# Tuning the minimum direct gap of Si (diamond) through the strain along [111] under uniaxial stress

The aim of this part of the work was to locate the strain along [111] under uniaxial stress for which the minimum direct gap of Si (diamond) equals 3.113 eV within a tolerance of 0.030 eV. The calculations were carried out with HSE06@PBE in GPAW. Prior to these calculations, the crystal structures were relaxed with PBE. Since runs are possible only at 0, +1, +2 and +3 %, the answer is restricted to these values.

An initial calculation at 0 % yields 3.291 eV. With the first run at the edge of the range giving too high a value, the search could continue in one direction only, and the run at +2 % then gave 2.936 eV. Drawing a straight line through the last two points suggests that the target is reached at roughly +1.0 %. At the nearest available setting, +1 %, the calculation yields 3.133 eV. The result is thus within the tolerance, and the search concluded after three runs in total.